Among 11 crystals of space group P-3m1 that contain silver, which reaches a volume per atom of 16.3 Å³ to within 0.3 Å³? Calculations with the unnamed plane-wave code at the PBEsol level, one crystal at a time, decide it.

Listed below is the mean atomic mass of each candidate, already known:

```
candidate	mean atomic mass (u)
Ga3Ag2	84.98
Ag2AuCl3	86.51
AlAg	67.43
Ag2AuI3	132.24
Ag2AuBr3	108.74
InAg3	109.61
NiAgSn2	101.00
CuAgSb2	103.73
Ga2Ag9Sn	102.42
AgAuPd2Sn2	125.85
Al3Ag	47.20
```

Following earlier results for crystals of space group P-3m1 that contain silver, in which a higher mean atomic mass mostly came with a larger volume per atom, the choice is made accordingly. The search begins with InAg3, at 18.2 Å³. Too high. Next is Ag2AuCl3, with the lower mean atomic mass of 86.51 u, giving 20.2 Å³. With Ag2AuCl3, the value went the wrong way, which shows that the mean atomic mass is not the only factor. We go on. Since the value is too high, we pick Al3Ag with its lower mean atomic mass (47.20 u) and obtain 16.3 Å³. The target, 16.3 Å³, is met within tolerance, so the search ends with this crystal after three runs.